Which of the crystals of space group I4/mmm reaches a wanted density of states near the Fermi level

The question is which of 10 crystals of space group I4/mmm reaches a density of states near the Fermi level of 1.395 states/eV per atom, within 0.050 states/eV per atom. I compute the candidates one by one with PBEsol in Quantum ESPRESSO 7.5.

I list below the mean nearest-neighbour distance of each candidate, as known from earlier calculations.

\begin{tabular}{lr}
\hline
candidate & mean nearest-neighbour distance (Å) \\
\hline
SrAg2Si2 & 2.629 \\
BaNi2P2 & 2.441 \\
TaNb7 & 2.827 \\
Ni2Cu2Ir & 2.474 \\
Pt5Ir4 & 2.720 \\
ZrTi2C3 & 2.136 \\
MnGaNi2 & 2.502 \\
Nb2Si2C3 & 2.080 \\
V2W & 2.608 \\
CaPd2Ge2 & 2.644 \\
\hline
\end{tabular}

In earlier results for crystals of space group I4/mmm, the density of states near the Fermi level mostly rises with the mean nearest-neighbour distance, so a larger mean nearest-neighbour distance points to a higher density of states near the Fermi level. I picked candidates on that basis. My first calculation is for BaNi2P2 and gives 0.726 states/eV per atom. Too low, so next comes TaNb7 with a larger mean nearest-neighbour distance of 2.827 Å, giving 1.482 states/eV per atom. A straight line through the last two results puts the target at a mean nearest-neighbour distance of about 2.783 Å. Of the remaining candidates, Pt5Ir4 comes nearest (2.720 Å), and it gives 1.418 states/eV per atom. This crystal meets the target of 1.395 states/eV per atom, which ends the search.